### Tuning the volume per atom of GaAs (zinc blende) by share of As replaced by Sb

Using PBE in VASP, we search for the share of As replaced by Sb at which GaAs (zinc blende) has a volume per atom of 25.3 Å³, to within 0.3 Å³. Calculations are available only at 0, 25, 50, 75 and 100 %.

We begin at 0 %, which gives 23.8 Å³. Because the first run, at the end of the range, produced a value below the target, the search continued on the only side left. The run at 50 % gave 26.8 Å³. A straight line through the last two runs reaches the target at about 25 %. The nearest available setting, 25 %, gives 25.3 Å³. This value falls within the tolerance, and no further runs are needed.